For Ta5MoC3N3 (P3m1), we seek the strain along [11-20] under uniaxial stress that yields a volume per atom of 10.457 Å³ to within 0.010 Å³, by means of PBEsol calculations in Quantum ESPRESSO. Runs are available exclusively at -2, -1, 0, +1 and +2 %, and no intermediate settings were examined.

The first calculation, at 0 %, gives 10.518 Å³.

The result to date is too high. It is established that stretching a crystal usually gives it more volume, so the search continues with -1 %, for which a value of 10.462 Å³ is obtained.

As this matches 10.457 Å³ within the tolerance, the procedure is complete after two runs.